The search covers 8 crystals that contain titanium, with the goal of a mean nearest-neighbour distance of 2.63 Å to within 0.03 Å. Candidates are calculated one by one with PBE as implemented in GPAW 26.7.0. Each candidate's mean atomic mass is known beforehand and appears in the following table.

```
candidate   structure  mean atomic mass (u)
HfTi2NbSi4       Pmmm                  59.9
Ti3AlB          Pm-3m                  36.3
TiNbV2O8         Cmm2                  30.9
BaSrTi2O6        Amm2                  41.7
TiMo2       CdI2 type                  79.9
Ti3GeO8          Cmmm                  28.7
Ti3Nb2VN6        Amm2                  38.7
TiCrN2       P6_3/mmc                  32.0
```

Earlier results for crystals that contain titanium show that those with a higher mean atomic mass mostly have a larger mean nearest-neighbour distance. This guides the choice of candidates. For the first candidate, BaSrTi2O6, the calculated mean nearest-neighbour distance is 2.08 Å. This is too low, so the next candidate should have a higher mean atomic mass: TiMo2, with 79.9 u. It gives 2.71 Å. Since the result is above the target, a crystal with a lower mean atomic mass is chosen next. This is HfTi2NbSi4, whose mean atomic mass is 59.9 u, and its result is 2.61 Å. This crystal meets the target of 2.63 Å within the tolerance, and the search ends after three runs.